## Dependence of the minimum direct gap of GaPb2SbO6 (P4/mmm) on the strain along [110] under uniaxial stress

Calculations with PBE, performed in GPAW, are used to find the strain along [110] under uniaxial stress at which GaPb2SbO6 (P4/mmm) has a minimum direct gap of 0.56 eV, allowing a deviation of 0.01 eV. The atomic positions and cell shapes were optimized in advance with another method, PBEsol. Calculations are available only at the settings 0, +0.75, +1.5 and +2.25 %.

The search begins at 0 %, where the result is 0.76 eV.

First run: extreme setting, value too high. Only the settings on one side remain, so +1.5 % comes next. Result: 0.62 eV.

A linear estimate from the last two results places the target near +2.14 %. The closest setting that can be used is +2.25 %, and it yields 0.55 eV.

That result is within the tolerance, and the search is complete after three runs.